We want the volume per atom of TiCu (P4/nmm) to come to 13.480 Å³, within 0.060 Å³, and ask which pressure achieves this. The answer comes from PBEsol calculations in VASP. We can carry out runs at 0, 4, 8 and 16 GPa and at no other settings.

The first run, at 0 GPa, gives 13.828 Å³.

So far the value is too high. Physics gives a clear hint here: pressure lowers the volume per atom. Following that hint, we move to 4 GPa and obtain 13.473 Å³. This result lies within the tolerance, which completes the search.